This entry follows a search through 10 crystals that contain tantalum for a density of states near the Fermi level of 0.33 states/eV per atom, within 0.01 states/eV per atom. Each candidate is calculated in turn with PBEsol, using Quantum ESPRESSO.

The table below lists the mean nearest-neighbour distance of each candidate, as found in earlier calculations.

| candidate | mean nearest-neighbour distance (Å) |
|---|---|
| Ta3Nb2N5 (P-6m2) | 2.212 |
| ZrTa4C5 (R-3m) | 2.229 |
| Ti3TaW4 (Cmmm) | 2.710 |
| TaWMoAs3 (P3m1) | 2.550 |
| TaGaNi2 (Heusler) | 2.556 |
| Ta3NbN5 (Cm) | 2.099 |
| TiTa2NbN4 (Pmm2) | 2.190 |
| TaSi (Cmmm) | 2.578 |
| Ta3B2 (P4/mbm) | 2.232 |
| Ta2CrC3 (Immm) | 2.149 |

In earlier results for crystals that contain tantalum, the ones with a larger mean nearest-neighbour distance have mostly had a higher density of states near the Fermi level too. We use this to pick the next candidate. The search begins with Ti3TaW4, at 1.14 states/eV per atom. That is too high, so next comes a crystal with a smaller mean nearest-neighbour distance: Ta3NbN5, at 2.099 Å. It gives 0.18 states/eV per atom. A linear estimate from the last two results points to a mean nearest-neighbour distance of about 2.194 Å. The closest remaining candidate is TiTa2NbN4, at 2.190 Å, and it gives 0.45 states/eV per atom. A straight line through the last two results puts the target at a mean nearest-neighbour distance of about 2.150 Å. Of the crystals left, Ta2CrC3 comes nearest (2.149 Å) and gives 0.34 states/eV per atom. So this is the crystal we were looking for.